Screening crystals that contain gold by longitudinal speed of sound

The question here is which of 14 crystals that contain gold has a longitudinal speed of sound of 3.35 km/s, within 0.06 km/s. The longitudinal speed of sound is calculated one candidate at a time with EAM in LAMMPS. For each candidate, the volume per atom has been calculated before, and the values are given in the table below.

```
candidate	structure	volume per atom (Å³)
Ni2AgAu	Pmm2	14.4
AlAu3	Cu3Au type	17.0
Ni3Au	R-3m	12.7
CoCuAu2Pd2	Pm	14.6
Ni7Au	Fm-3m	11.6
Ag2AuPd	Pmm2	16.3
Au3Pd	Cu3Au type	16.4
Ag3Au	Cu3Au type	16.8
Fe3Ni8Au	Pmmm	11.6
AgAu2Pt	P-6m2	16.5
FeAuPd6	P4/mmm	14.6
Cu7Au	Fm-3m	12.5
Cu6AuPt	Fm-3m	12.4
AuPt7	Fm-3m	15.3
```

Earlier results for crystals that contain gold show that those with a larger volume per atom mostly have a lower value of the longitudinal speed of sound. This was used to guide the choice of candidates.

1. Starting with CoCuAu2Pd2, the longitudinal speed of sound comes out as 4.06 km/s.
2. This is too high, so the next candidate has a larger volume per atom: Ag3Au, with 16.8 Å³. It gives 3.51 km/s.
3. Since the result is above the target, a crystal with a larger volume per atom is chosen next. This is AlAu3, whose volume per atom is 17.0 Å³, and it gives 3.36 km/s.

This result is close enough to the target of 3.35 km/s, so the search ends with this crystal after three runs.